## Finding the biaxial strain in the (001) plane that gives CoPdPt2Si2Ge2 (I4mm) a chosen volume per atom

At which biaxial strain in the (001) plane does the volume per atom of CoPdPt2Si2Ge2 (I4mm) reach 15.300 Å³, within 0.010 Å³? We answer this with revPBE calculations in SIESTA. We can run the calculation only at 0, +0.5, +1 and +1.5 %.

We begin at 0 % and obtain 15.016 Å³.
So far the value is too low. Given that stretching a crystal usually gives it more volume, the search turns to +0.5 %, where the calculation yields 15.114 Å³.
Drawing a straight line through the last two results, we expect the target at about +1.45 %. The nearest setting we can use is +1.5 %, which yields 15.306 Å³.
Here the result reaches the target of 15.300 Å³ within the tolerance, and the search ends.

For reference, the next table gathers all of these runs in the sequence in which they were performed.

\begin{tabular}{lr}
\hline
strain (\%) & volume per atom (Å³) \\
\hline
0 & 15.016 \\
0.5 & 15.114 \\
1.5 & 15.306 \\
\hline
\end{tabular}